Exercise: setting the uniaxial stress of SrHfO3 (I4/mcm) by changing the strain along [110] under uniaxial stress

In this exercise, we look for the strain along [110] under uniaxial stress at which SrHfO3 (I4/mcm) has a uniaxial stress of −1.989 GPa, to within 0.400 GPa. The calculations use PBEsol in VASP. Keep in mind that runs exist for -1.5, -0.75, +0.75 and +1.5 % only.

Starting at +0.75 %, we obtain 2.042 GPa.

So far the value is too high. Since more stretching needs more tensile stress, the next run uses −0.75 %, which gives −2.118 GPa.

That meets the target of −1.989 GPa within the tolerance, and the search ends.

By interpolation, the setting for exactly −1.989 GPa is about −0.703 %.